## Comparing crystals with the rock-salt structure against a target band gap

Calculations with rSCAN, run in Quantum ESPRESSO 7.5, are made one candidate at a time to find which of 11 crystals with the rock-salt structure reaches a band gap of 6.9 eV, within 0.3 eV. These calculations start from structures that had already been relaxed with r2SCAN.

Each candidate is listed here with its mean atomic mass, which needs no new calculation.

| candidate | mean atomic mass (u) |
|---|---|
| CsCl | 84 |
| KF | 29 |
| AgBr | 94 |
| AgCl | 72 |
| NbS | 62 |
| YS | 60 |
| NaF | 21 |
| LiCl | 21 |
| LaN | 76 |
| CsF | 76 |
| RbCl | 60 |

Earlier results indicate that, for crystals with the rock-salt structure, the band gap is mostly smaller where the mean atomic mass is higher. The choice of candidates follows this pattern.

First in line is NaF, with a calculated value of 7.3 eV.

The result lies above the target. The next candidate therefore has a higher mean atomic mass: KF, at 29 u, which gives 6.8 eV.

At 6.8 eV, KF is close enough to 6.9 eV, so the search ends here after two runs.